Here we search 11 crystals that contain niobium for a density of 3.357 g/cm³, allowing 0.200 g/cm³. The calculations use MACE-MPA-0 in MACE and treat one candidate at a time. Each candidate comes with a known mean atomic mass, listed here.

| candidate | structure | mean atomic mass (u) |
|---|---|---|
| TaNb3P3C | R3m | 70.6 |
| NbWMoSi6 | Imm2 | 60.1 |
| Nb3P2C | P-3m1 | 58.8 |
| SrNb2PbO6 | Fm-3m | 57.7 |
| TaNb2C3 | I4/mmm | 67.1 |
| TiNbN2 | Pmm2 | 42.2 |
| Hf3NbN4 | Pmmm | 85.6 |
| Ti3Nb3C4 | P-3m1 | 47.0 |
| Ta2NbN5 | Cmc2_1 | 65.6 |
| NaLiNb2S6 | R32 | 40.8 |
| ScNbSi4 | I4/mmm | 41.7 |

To choose among the candidates, we use a trend seen in earlier results for crystals that contain niobium: those with a higher mean atomic mass mostly show a higher density.

1. We begin with Ta2NbN5, which gives 8.385 g/cm³.
2. That lies above the target, so we look for a lower mean atomic mass. The choice is ScNbSi4, whose mean atomic mass is 41.7 u, and the result is 3.998 g/cm³.
3. We are above the target, and a crystal with a lower mean atomic mass comes next: NaLiNb2S6, at 40.8 u. Its result is 3.256 g/cm³.

With this, the target of 3.357 g/cm³ is met, and the search among the crystals ends.